# Searching crystals that contain sulfur for a given band gap

Which of 13 crystals that contain sulfur has a band gap of 0.51 eV, within 0.04 eV? This is answered by calculating the band gap of one candidate at a time, with PBE+rVV10L in VASP. The geometries were not relaxed with the method used for the values here, but with rVV10. The search uses the mean atomic mass of each candidate, already known and given in this table.

\begin{tabular}{lrr}
\hline
candidate & structure & mean atomic mass (u) \\
\hline
Ta2Nb2Te3Se2S3 & P3m1 & 98.7 \\
Ge2SeS & Pmc2\_1 & 64.1 \\
WMo3Se6S2 & P3m1 & 84.1 \\
Re3WSe6S2 & P3m1 & 106.7 \\
PtSn3S8 & P-3m1 & 67.3 \\
Ta2W2Te3Se2S3 & P3m1 & 113.9 \\
FeS & P4/nmm & 44.0 \\
Ge6Sn2TeSe6S & Cm & 81.7 \\
GeSnS2 & Pmc2\_1 & 63.9 \\
Hf3TiS8 & P-3m1 & 70.0 \\
Hf3MoS8 & P-3m1 & 74.0 \\
Ge3SnSe3S & Pm & 75.7 \\
Ta2NbWTe3Se2S3 & P3m1 & 106.3 \\
\hline
\end{tabular}

Among crystals that contain sulfur, earlier results suggest that the band gap mostly falls as the mean atomic mass rises. The search uses this to choose the next candidate.

The search begins with GeSnS2, which gives 0.99 eV.

Too high, so the next choice is Ge6Sn2TeSe6S, whose mean atomic mass is higher (81.7 u). The result is 0.71 eV.

A linear estimate from the last two results places the target near a mean atomic mass of 94.4 u. The closest remaining candidate is Ta2Nb2Te3Se2S3, at 98.7 u. It gives 0.00 eV.

Drawing a straight line through the last two points gives a mean atomic mass of roughly 86.5 u for the target, and the nearest remaining candidate, WMo3Se6S2 (84.1 u), yields 0.52 eV.

This crystal fits the search, and no further candidates are needed.